Which of 9 crystals that contain arsenic has a volume per atom of 27.014 Å³, within 0.400 Å³? I calculated the volume per atom with revTPSS in VASP 6.6.1, one candidate at a time.

The known mean atomic mass of the candidates is as follows.

| candidate | structure | mean atomic mass (u) |
|---|---|---|
| CaCdAsBr | Pmm2 | 76.8 |
| Ge3As4 | P-43m | 73.9 |
| Al3Sb2As | P3m1 | 66.6 |
| GaIn3As4 | Pmm2 | 89.2 |
| Ga3InAsP3 | Cm | 61.5 |
| BeSiAs2 | R3m | 46.7 |
| AlAs | NiAs type | 51.0 |
| BAs | rock salt | 42.9 |
| Al4SbAsP2 | Pmm2 | 45.8 |

For crystals that contain arsenic, earlier results indicate that a higher mean atomic mass mostly goes with a larger volume per atom, and I chose the candidates with this in mind.

The first candidate is Ge3As4, and its volume per atom comes out as 23.185 Å³. That is too low, so I turned next to a crystal with a higher mean atomic mass: GaIn3As4, whose mean atomic mass is 89.2 u. It gives 27.086 Å³. This is the crystal sought, with a value that matches 27.014 Å³ within the tolerance.